We seek the biaxial strain in the (10-10) plane at which ZnCdTeSe (R3m) has a maximum zone-centre phonon frequency without LO shift of 297.75 cm⁻¹, within 0.50 cm⁻¹. The calculations use Stillinger-Weber in LAMMPS 22 Jul 2025. Only the following settings can be computed: -3.6, -2.4, -1.2 and 0 %.

We start at −2.4 %. The result is 304.84 cm⁻¹.

Too high. A single run cannot show the direction. The next run is at −1.2 %. It yields 301.16 cm⁻¹.

A straight line through the last two runs reaches the target at about −0.1 %. The nearest available setting is 0 %. It gives 297.41 cm⁻¹.

This is within the tolerance. The search ends.

The runs are summarized in the following table. They appear in the order in which they were carried out.

```
strain (%)  max. phonon at Γ, no LO shift (cm⁻¹)
−2.4                                      304.84
−1.2                                      301.16
0                                         297.41
```